Suppose we need a minimum direct gap of 3.6 eV, within 0.1 eV, and have 8 crystals of space group P4mm to choose from. Using HSE06 in VASP 6.6.1, we calculate the minimum direct gap of one candidate after another. All structures had first been relaxed with a separate method, LDA.

This table lists the known mean atomic mass of each candidate.

| candidate | mean atomic mass (u) |
|---|---|
| Na2Au2TeSe | 107.75 |
| Ba2SrTi3O9 | 43.32 |
| NaTi2BiO6 | 42.37 |
| PbTiO3 | 60.61 |
| HfTiPb2O6 | 73.68 |
| ZrTiSn2O6 | 47.25 |
| Na2Cu2TeSe | 63.27 |
| SrTiO3 | 36.70 |

In earlier results for crystals of space group P4mm, the minimum direct gap mostly falls as the mean atomic mass rises, so a higher mean atomic mass points to a smaller minimum direct gap. This guides our choice.

The calculation for Na2Au2TeSe, the first candidate, gives 0.2 eV. This lies below the target. A crystal with a lower mean atomic mass comes next, namely ZrTiSn2O6 (47.25 u), and the result is 2.8 eV. Too low. We pick a crystal with a lower mean atomic mass, SrTiO3 (36.70 u), and get 3.7 eV. That is close enough to the target of 3.6 eV, so this crystal is the answer.